I sought, among 13 crystals that contain tantalum, a crystal with a Debye temperature of 504.9 K within 10.0 K. The Debye temperature was computed with PET-MAD-S 1.6 in UPET 0.3.1, one candidate at a time. The table below gives the mean atomic mass of every candidate, which was known before the search began.

```
candidate	mean atomic mass (u)
TaNb3N5 (Cm)	58.9
TaWGe (P3m1)	145.8
TaSi2Ge2PbC2 (P2)	76.7
Ta3NbAs2P2 (Cm)	105.9
TaNbW2Si6Ge2 (Pm)	79.6
TaNb (CsCl type)	136.9
Ta2NbWSe8 (P2/m)	105.9
HfTa2NbC4 (Cm)	85.2
HfTa2CN2 (P3m1)	96.7
TaNbMo3 (Cm)	112.3
TiTaSi2Ge2 (C2)	71.7
ZrTa4C5 (R-3m)	87.5
Ta2NbN3 (P-6)	82.8
```

In earlier results for crystals that contain tantalum, the mean atomic mass and the Debye temperature have mostly moved in opposite directions, a higher mean atomic mass going with a lower Debye temperature. I follow this trend in picking the next candidate.

A first calculation, for TaNbW2Si6Ge2, gives 537.6 K. The result is above the target. Moving to a higher mean atomic mass, I took HfTa2NbC4, at 85.2 u, which gives 523.1 K. On a linear estimate, the target corresponds to a mean atomic mass of about 92.2 u. Among the candidates not yet tried, HfTa2CN2 is closest with 96.7 u. Its result is 432.4 K. From the last two results, a linear estimate gives a mean atomic mass of about 87.5 u for the target. The candidate left with the closest mean atomic mass is ZrTa4C5 (87.5 u), and it gives 501.7 K. With this, I have found the crystal sought. The search took four runs.